**Selecting from crystals that contain sodium by elastic constant C44**

For 8 crystals that contain sodium, the question is which one has an elastic constant C44 of 20.0 GPa, give or take 1.0 GPa. The elastic constant C44 of each candidate is calculated in turn with LDA in VASP 6.6.1.

For each candidate, the formation energy is already known from earlier calculations:

| candidate | formation energy (eV/atom) |
|---|---|
| Na2Te (antifluorite) | -0.923 |
| NaMoSe3 (cubic perovskite) | -0.253 |
| Na2Se (antifluorite) | -1.074 |
| NaPF4 (R-3m) | -2.267 |
| Na2S (antifluorite) | -1.158 |
| NaBiF4 (R-3m) | -2.714 |
| NaNbSeS (P-6m2) | -1.249 |
| Na2Cd3Te4 (P-43m) | -0.490 |

The choice of candidates follows a pattern seen in earlier results for crystals that contain sodium: a higher formation energy mostly comes with a lower elastic constant C44. A first calculation for Na2Te yields an elastic constant C44 of 13.0 GPa. That is too low, so a crystal with a lower formation energy comes next: NaNbSeS, with -1.249 eV/atom. It gives 43.9 GPa. The last two results, joined by a straight line, point to a formation energy near -0.997 eV/atom. Next is Na2Se, whose formation energy of -1.074 eV/atom is the closest remaining. The result is 16.9 GPa. A straight line through the last two results puts the target at a formation energy of about -1.094 eV/atom. Of the remaining candidates, Na2S comes nearest (-1.158 eV/atom), and it gives 19.9 GPa. The search ends here, since this crystal meets the target of 20.0 GPa.